Selecting from crystals of two elements by bulk modulus

We search among 14 crystals of two elements for one with a bulk modulus of 75.4 GPa within 10.0 GPa, computing one candidate after the other with r2SCAN in the unnamed plane-wave code. From earlier calculations we already know the volume per atom of every candidate. The table collects these values.

| candidate | structure | volume per atom (Å³) |
|---|---|---|
| ScN | zinc blende | 14.455 |
| SiC7 | P3m1 | 6.811 |
| Nb3Si | Pm-3n | 16.563 |
| Ti6Ta | I4/mmm | 17.316 |
| Ru8W | I4/mmm | 13.816 |
| GaCo | CsCl type | 11.503 |
| Gd2O3 | P-4m2 | 16.307 |
| CaLi | CsCl type | 32.111 |
| ScCo | CsCl type | 14.878 |
| WSi2 | P6_422 | 13.338 |
| SnB3 | R-3m | 12.052 |
| TiO2 | fluorite | 9.180 |
| CoGe | CsCl type | 12.151 |
| Ni2Ir7 | P-31m | 13.526 |

Among crystals of two elements, a larger volume per atom mostly goes with a lower bulk modulus, according to earlier results. This guides our choice of candidates.

First we compute ScCo and find a bulk modulus of 129.2 GPa.

Too high, so we turn to a larger volume per atom and pick Ti6Ta (17.316 Å³). The result is 116.4 GPa.

Since the value is too high, we choose CaLi, with a larger volume per atom of 32.111 Å³, and obtain 16.6 GPa.

After three runs, the search stops short of the target of 75.4 GPa. Together, the rule and the results place the volume per atom between 17.316 Å³ and 32.111 Å³, but no untried candidate lies in that interval. Ti6Ta comes closest, at 116.4 GPa.